We are given 9 crystals of two elements and wish to find one whose heat capacity at 300 K lies within 0.40 J/(K·mol of atoms) of 14.86 J/(K·mol of atoms). The heat capacity at 300 K is computed for a single candidate at a time, with r2SCAN in VASP. We start from the following table, which gives the known mean atomic mass of each candidate.

| candidate | mean atomic mass (u) |
|---|---|
| AlN (R3m) | 20 |
| SiO2 (Pa-3) | 20 |
| InCu3 (Cu3Au type) | 76 |
| TiSe (WC type) | 63 |
| CaSi2 (P4_332) | 32 |
| Mg2Ge (P4/nmm) | 40 |
| InP (zinc blende) | 73 |
| WMo (Cmmm) | 140 |
| TiMo (Cmmm) | 72 |

In earlier results for crystals of two elements, those with a higher mean atomic mass have mostly had a higher heat capacity at 300 K, so we choose candidates with this in mind.

We begin with InP, and its heat capacity at 300 K is found to be 22.62 J/(K·mol of atoms).

To bring the value down, we move to AlN, whose mean atomic mass of 20 u is lower. Its result is 14.84 J/(K·mol of atoms).

This is the crystal we were looking for, so the search ends here.